In this section, the biaxial strain in the (0001) plane was sought at which the band gap of AlBPN (P3m1) reached 0.798 eV to within 0.020 eV. The runs were made with PBE in VASP. Only the settings -3, -2, -1 and 0 % were open to calculation.

The value obtained in the first run, at -2 %, was 1.000 eV.

As the result lay above the target and the direction was not yet known, a second run was made at -3 %. This gave 0.803 eV. This result met the target of 0.798 eV within the tolerance, which ended the search after two runs.